# Finding the right shear strain between [0001] and [1-100] for the mean nearest-neighbour distance of Co2RhIr (R-3m)

Our aim was to tune the shear strain between [0001] and [1-100] until the mean nearest-neighbour distance of Co2RhIr (R-3m) came within 0.0010 Å of 2.5625 Å. All runs were done in Quantum ESPRESSO 7.5 with PBEsol. The runs were limited to 0, +0.75, +1.5 and +2.25 %, so no other settings were available to us.

At 0 %, the result is 2.5722 Å. The value from the first run, at the extreme setting, was too high. With only one direction left to go, we moved on to +1.5 %. This run gave 2.5533 Å.

Following a straight line through the two latest points, the target should be at roughly +0.77 %. At +0.75 %, the closest setting available, we get 2.5628 Å. This meets the target of 2.5625 Å within the tolerance, which ends the search.